Which thickness of a film with (100) faces gives CoP (Pnma) a surface energy of 2.230 J/m², to within 0.008 J/m²? We find out by calculating with r2SCAN in GPAW 26.7.0. The runs are limited to 5, 7.5, 10 and 12.5 Å, and nothing in between.

Running first at 12.5 Å, we get 2.110 J/m². Starting at an end of the range, we get a value that is too low. That leaves one direction to search in. 7.5 Å comes next and gives 2.231 J/m². The run at 7.5 Å gives 2.231 J/m², and that meets the target.